Biaxial strain in the (100) plane required for a target mean nearest-neighbour distance in GaNi5P (P4/mmm)

The aim is to find the biaxial strain in the (100) plane at which the mean nearest-neighbour distance of GaNi5P (P4/mmm) reaches 2.2755 Å, within 0.0010 Å. This is determined from HSE06 calculations in the unnamed plane-wave code. Results can be obtained for -1.6, -0.8, 0, +0.8 and +1.6 %, and for no setting in between or beyond.

The initial run is at +0.8 %. It gives 2.2972 Å.

The next run uses 0 % and gives 2.2950 Å. It was chosen because the value so far is too high and stretching a crystal usually moves its atoms apart.

Continuing in the same direction, the next run is at -0.8 % and yields 2.2864 Å.

Fitting a straight line to the last two results puts the target near -1.81 %. The run is made at -1.6 %, the nearest available setting, giving 2.2754 Å.

This run is within the tolerance. No further settings are tried.